One by one, 13 crystals of four elements can be calculated with HSE06@PBE in GPAW 26.7.0. The question is which of them has a band gap of 1.32 eV, within 0.03 eV. The atomic positions and cell shapes were taken from rev-vdW-DF2 relaxations done beforehand.

The following table lists the known mean atomic mass of each candidate.

```
candidate	mean atomic mass (u)
Sn4AsClF4 (Cm)	66.12
CdBi2Sb2Te7 (P3m1)	138.92
W2Mo2Te7Se (P3m1)	127.65
ZnPbNCl (P3m1)	80.51
HfPtSe2S2 (Pm)	99.27
CdSnTeSe (Pmn2_1)	109.42
PtSnP2Se6 (C2)	84.96
AlB4PN4 (Cm)	15.72
Ge3PbSe2S2 (Imm2)	80.89
WMoTe3Se (P3m1)	123.59
AlB3P2N2 (Pmm2)	18.67
WMoSe2S2 (P3m1)	83.64
WMoTe2Se2 (Cm)	115.49
```

Within crystals of four elements, earlier results link a higher mean atomic mass to a smaller band gap in most cases. That link steers the choice.

1. The first candidate is CdBi2Sb2Te7, with a band gap of 0.44 eV.
2. The value falls short, which calls for a lower mean atomic mass. Next comes Sn4AsClF4, with 66.12 u, and it yields 0.95 eV.
3. Since the result is too low, the search turns to AlB3P2N2, whose mean atomic mass is lower at 18.67 u. Its result is 1.12 eV.
4. The result lies below the target. We move to a crystal with a lower mean atomic mass, AlB4PN4 (15.72 u), and get 1.36 eV.

AlB4PN4 gave the closest result, 1.36 eV, but it does not settle the question. The runs so far and the rule guiding the search suggest that the crystal in question would have a mean atomic mass from 15.72 u to 18.67 u. No untried candidate falls within those bounds, so the search ends here without a hit.